**Finding the biaxial strain in the (0001) plane that gives W2Se3S (P3m1) the wanted density**

Which biaxial strain in the (0001) plane gives W2Se3S (P3m1) a density of 9.25 g/cm³, within 0.02 g/cm³? Calculations with LDA in SIESTA 5.4.2 settle this. The workflow accepts only -0.75, 0, +0.75 and +1.5 % as settings, so the answer has to come from this list.

Starting at 0 %, we obtain 9.35 g/cm³. With the value too high, we turn to +0.75 %, because stretching a crystal usually lowers its density. This run gives 9.25 g/cm³. This meets the target of 9.25 g/cm³: +0.75 % gives 9.25 g/cm³, after two runs in all.